Among 9 crystals of two elements, one with an elastic constant C12 of 49.8 GPa, within 6.0 GPa, is sought. Each candidate gets its own PW91 calculation in VASP. Each candidate and its volume per atom, computed earlier:

```json
[
  {"candidate": "Bi5Sb3", "structure": "R3m", "volume per atom (Å³)": 35.2},
  {"candidate": "GeTe", "structure": "R3m", "volume per atom (Å³)": 28.2},
  {"candidate": "AlFe", "structure": "CsCl type", "volume per atom (Å³)": 11.9},
  {"candidate": "GeSe", "structure": "rock salt", "volume per atom (Å³)": 22.8},
  {"candidate": "Nb3W", "structure": "P4/mmm", "volume per atom (Å³)": 17.7},
  {"candidate": "AlRu", "structure": "CsCl type", "volume per atom (Å³)": 13.6},
  {"candidate": "NaBi", "structure": "P4/mmm", "volume per atom (Å³)": 29.2},
  {"candidate": "YCd3", "structure": "Fm-3m", "volume per atom (Å³)": 23.2},
  {"candidate": "MgAg", "structure": "CsCl type", "volume per atom (Å³)": 18.5}
]
```

The choice follows earlier results for crystals of two elements: those with a larger volume per atom mostly have a lower elastic constant C12.

AlRu is calculated first and gives 148.5 GPa.

The value lies above the target. A larger volume per atom is called for, and GeTe, at 28.2 Å³, gives 18.2 GPa.

Following a straight line through the last two results, a volume per atom of about 24.7 Å³ should fit. YCd3, with 23.2 Å³, is the nearest remaining and gives 52.1 GPa.

This is the crystal sought, and the search ends.